The band gap of B2SbAs (P-4m2) depends on the biaxial strain in the (100) plane. Runs with PBEsol in SIESTA 5.4.2 are used to find where it comes to 0.80 eV, within 0.01 eV. Runs can only be done at 0, +1, +2 and +3 %. Nothing in between is available.

The search begins at 0 %, with a result of 0.86 eV.

With the first run at an extreme setting giving too high a value, there was only one way to go, and +2 % was run next, giving 0.72 eV.

Joining the last two results by a straight line gives about +0.9 % for the target. At +1 %, the nearest setting, the result is 0.80 eV.

This lies within the tolerance, and the search ends.